The task is to find a formation energy of -1.67 eV/atom, within 0.09 eV/atom, among 13 crystals of space group I4/mmm. Candidates are calculated one at a time using PW91 in VASP.

Earlier calculations already provide the volume per atom for every candidate, listed here.

```
candidate  volume per atom (Å³)
WSi2                     13.772
NbSi2                    14.992
LaRu2P2                  17.896
NbGa3                    16.122
Hf3Ti2N5                 10.996
Ru2W                     15.303
Ga3W                     15.612
TiAl8Co4                 13.628
CoNi2Sn6                 20.568
Si2Sn                    19.984
Zr3Ti2N5                 11.281
WMo2                     15.996
SiGe2                    18.998
```

Candidates are chosen using a trend seen in earlier results for crystals of space group I4/mmm. Those with a larger volume per atom mostly show a higher formation energy.

The first candidate is TiAl8Co4, and its formation energy comes out as -0.48 eV/atom. To bring the value down, the next candidate has a smaller volume per atom. This is Hf3Ti2N5 at 10.996 Å³, giving -1.77 eV/atom. A linear estimate from the last two results gives a volume per atom of about 11.200 Å³. The closest remaining candidate is Zr3Ti2N5, at 11.281 Å³, which yields -1.73 eV/atom. That meets the target of -1.67 eV/atom within the tolerance. The search ends here, after three runs.